Tuning the in-plane stress of CeSb (rock salt) through the biaxial strain in the (001) plane

This search targets an in-plane stress of 2.111 GPa (within 0.200 GPa) for CeSb (rock salt) by varying the biaxial strain in the (001) plane. All runs use SevenNet-0 in SevenNet 0.13.0. The settings available to me were -2, -1, +1 and +2 %, and I have no results in between.

I start at −1 % and obtain −1.422 GPa.
At this point my result was too low. It is known that more stretching needs more tensile stress, so the next setting I chose was +1 %, and it yielded 1.369 GPa.
A straight line through the last two runs reaches the target at about +1.5 %. The nearest available setting is +2 %, which gives 2.551 GPa.
I could not find a setting that reaches 2.111 GPa within the tolerance. The neighbouring settings +1 % and +2 % bracket the target, yet both miss it. I report +2 % as the closest, at 2.551 GPa, and a straight line between the two results crosses the target at roughly +1.6 %.

All calculations described above appear in the following table, in the order they were made.

| strain (%) | in-plane stress (GPa) |
|---|---|
| −1 | −1.422 |
| 1 | 1.369 |
| 2 | 2.551 |